The share of Sc replaced by In required for a set volume per atom in ScN (rock salt)

Which share of Sc replaced by In gives ScN (rock salt) a volume per atom of 12.4 Å³, to within 0.1 Å³? Calculations with LAK in VASP 6.6.1 are used to find out. Consider only 0, 25, 50, 75 and 100 %, since runs at any other setting are not possible here.

A first calculation at 25 % gives 12.0 Å³. Since the value is too low and one run does not fix the direction, a second point is taken at 0 %. It gives 11.7 Å³. Drawing a straight line through the last two results puts the target near 58 %. The closest setting available is 50 %. It gives 12.4 Å³. This lies within the tolerance, and the search ends.